Which strain along [1-100] under uniaxial stress gives InSe (R3m) a mean nearest-neighbour distance of 2.6610 Å, allowing 0.0008 Å? The answer comes from calculations with rev-vdW-DF2, run in VASP. Runs can only be done at -2, -1, 0, +1 and +2 %. Nothing in between is available.

The first run, at 0 %, gives 2.6734 Å. The value so far is too high. Since stretching a crystal usually moves its atoms apart, the next run moves to -1 %, which gives 2.6670 Å. The linear estimate from the last two runs puts the target near -1.9 %. We run at -2 %, the closest setting, and obtain 2.6606 Å. This meets the tolerance, which ends the search after three runs.